### Density of GaInN2 (Cm) and the strain along [001] under uniaxial stress required for a given value

The density of GaInN2 (Cm) is to be brought to 6.644 g/cm³, within 0.010 g/cm³, by adjusting the strain along [001] under uniaxial stress. Each run is a PBEsol calculation in VASP 6.6.1. Calculations are available at the following settings only: -3, -1.5, 0, +1.5 and +3 %.

The first calculation, at -1.5 %, yields 6.701 g/cm³.

Given that stretching a crystal usually lowers its density, a value that is too high points towards 0 %. The run at that setting gives 6.650 g/cm³. The result meets the target within the tolerance, and the search stops here, after two runs.